The transverse strain of Ru (hcp) is to be brought to −0.191 %, within 0.040 %, by choice of the strain along [0001] under uniaxial stress. Runs at several settings are calculated with PET-MAD-S 1.6 in UPET. Runs can be performed at the following settings only: -2, -1, +1 and +2 %.

First, −2 % is tried. This gives 0.478 %. Because a crystal that is stretched in one direction usually shrinks across it, a value that is too high indicates on which side the next setting should lie. The setting −1 % was taken and yielded 0.232 %.

The linear estimate from the last two runs is about +0.7 %. At +1 %, the closest setting available, −0.215 % is obtained. This result is accepted, as it falls within the tolerance of the target. The search required three runs.